# Locating a chosen formation energy among crystals that contain tin

Which of 11 crystals that contain tin reaches a formation energy of -0.4547 eV/atom, within 0.1000 eV/atom? We answer by computing candidates in turn with PBEsol in VASP. Earlier calculations give the mean nearest-neighbour distance of each candidate, as listed below.

```
candidate	mean nearest-neighbour distance (Å)
SnPb2SeS2 (P-3m1)	2.94
Y2SnPbO6 (R-3)	2.16
TiSnTe4 (Imma)	2.79
CdHg2SnTe4 (Pmmm)	3.02
Si5Sn (P-6m2)	2.39
MgSnO3 (cubic perovskite)	2.16
ZnSn2Pb2Te5 (P4mm)	3.00
Sn2Pb3O7 (Cmcm)	2.17
Ta3SnTe6 (P6_3/mcm)	2.81
Ti2GeSnO8 (Cmm2)	1.93
GeSn2Sb (Cm)	2.82
```

Previous results on crystals that contain tin indicate that the formation energy is mostly higher where the mean nearest-neighbour distance is larger. The search relies on this trend.

Our first candidate, ZnSn2Pb2Te5, yields -0.1218 eV/atom. The value lies above the target, so we move to a smaller mean nearest-neighbour distance. Ta3SnTe6 has 2.81 Å and gives -0.2952 eV/atom. The result is too high. We therefore pick a crystal with a smaller mean nearest-neighbour distance: TiSnTe4, at 2.79 Å. It gives -0.3684 eV/atom. This crystal is therefore the one sought, and the search ends.